The question was which of 13 crystals that contain silicon has a density of 7.812 g/cm³, within 0.400 g/cm³. The density had to be calculated with WC in SIESTA 5.4.2 for one candidate at a time. The table below lists the mean atomic mass of each candidate, which was known beforehand:

| candidate | mean atomic mass (u) |
|---|---|
| ScHfSi (P6_3/mmc) | 84 |
| ZrTiSi2O8 (Immm) | 27 |
| ZrHfSi2 (P2_1/m) | 81 |
| MgHgSi2O6 (R3) | 38 |
| Si7C9 (Pm) | 19 |
| PtSi (P2_13) | 112 |
| FeSi (CsCl type) | 42 |
| Pt2Si (P-62m) | 139 |
| SiSnPb2 (P3m1) | 140 |
| MgScZr6Si8 (C2) | 53 |
| NaAlSi (P4/nmm) | 26 |
| Si3N4 (P6_3/m) | 20 |
| Si5Ge2C3 (P3m1) | 32 |

For crystals that contain silicon, earlier results indicate that the density is mostly higher where the mean atomic mass is higher. The choice of candidates followed this. For MgHgSi2O6, the first candidate, the result was 6.316 g/cm³. The result being too low, the next candidate was MgScZr6Si8, which has a higher mean atomic mass (53 u). It gave 4.990 g/cm³. This went against the rule of thumb: with MgScZr6Si8, the value moved further from the target. Evidently the mean atomic mass is not the only factor, and I continued. To bring the value up, the next crystal needed a higher mean atomic mass. I took ScHfSi, with 84 u, and the result was 7.681 g/cm³. This crystal is therefore the one sought, found after three runs.